For SiO2 (P3_121), we search for the biaxial strain in the (0001) plane that gives a volume per atom of 13.41 Å³ within 0.04 Å³, calculating each setting with PBEsol in VASP 6.6.1. Keep in mind that calculations are available only at -1, 0, +1 and +2 %, so the answer has to be one of these settings.

A first run at 0 % gives 12.90 Å³.

So far the result is too low. Recall that stretching a crystal usually gives it more volume. Following that, we try +2 % next and obtain 13.39 Å³. That is within the tolerance, which ends the search after two runs.